Choosing a crystal with a set bulk modulus from a group of crystals with the rock-salt structure that contain oxygen

This search looked for a crystal among 8 crystals with the rock-salt structure that contain oxygen with a bulk modulus of 213 GPa, within 5 GPa. The bulk modulus was computed one candidate at a time, with r2SCAN in VASP.

For each candidate, the mean nearest-neighbour distance was known from earlier calculations. The values were as follows.

\begin{tabular}{lr}
\hline
candidate & mean nearest-neighbour distance (Å) \\
\hline
YO & 2.398 \\
BaO & 2.792 \\
CdO & 2.362 \\
CeO & 2.482 \\
SrO & 2.585 \\
BeO & 1.812 \\
CaO & 2.403 \\
MgO & 2.098 \\
\hline
\end{tabular}

The choice was guided by earlier results for crystals with the rock-salt structure that contain oxygen, in which a larger mean nearest-neighbour distance was mostly found together with a lower bulk modulus.

The first calculation was for BaO, and the result was 75 GPa. To bring the value up, a candidate with a smaller mean nearest-neighbour distance was needed. The choice was MgO, at 2.098 Å, and its result was 171 GPa. Since the result was below the target, I moved to a smaller mean nearest-neighbour distance and took BeO (1.812 Å). This gave 262 GPa. In total, three runs were made. Judging from the results and the rule used for the search, the mean nearest-neighbour distance of the wanted crystal was expected to lie between 1.812 Å and 2.098 Å. None of the remaining candidates had a mean nearest-neighbour distance in this range, so the search ended there. The closest value had been 171 GPa, obtained for MgO.